Among 9 crystals that contain caesium, we look for one with an effective electron mass of 0.277 mₑ, to within 0.020 mₑ. Each candidate is calculated in turn with SCAN, using VASP.

The table below gives the band gap of the candidates, as found in earlier calculations.

```json
[
  {"candidate": "CsHF2 (I4/mcm)", "band gap (eV)": 7.3},
  {"candidate": "CsAu3Se2 (P-3m1)", "band gap (eV)": 2.2},
  {"candidate": "CsGeI3 (cubic perovskite)", "band gap (eV)": 0.5},
  {"candidate": "CsInCl3 (Fm-3m)", "band gap (eV)": 1.9},
  {"candidate": "CsMnSb (P4/nmm)", "band gap (eV)": 0.9},
  {"candidate": "CsAu3Te2 (P-3m1)", "band gap (eV)": 2.2},
  {"candidate": "CsSnI2Br (P4/mmm)", "band gap (eV)": 0.4},
  {"candidate": "Cs2PtCl6 (Fm-3m)", "band gap (eV)": 2.4},
  {"candidate": "CsAu3S2 (P-3m1)", "band gap (eV)": 2.3}
]
```

Among crystals that contain caesium, a larger band gap has mostly gone with a larger effective electron mass in earlier results. We use this to decide which candidate to try.

We start with CsHF2, which gives 0.508 mₑ. We are above the target, so we move to a smaller band gap and take Cs2PtCl6 (2.4 eV). The result is 0.861 mₑ. With Cs2PtCl6, the value went the wrong way despite the rule of thumb. Evidently the band gap is not the only factor, and the search goes on. We are above the target, so we move to a smaller band gap and take CsSnI2Br (0.4 eV). The result is 0.074 mₑ. If we draw a straight line through the last two results, the target falls at a band gap of roughly 0.9 eV. The closest candidate left is CsMnSb, at 0.9 eV, which yields 0.281 mₑ. This is the crystal we were looking for, and the search ends here.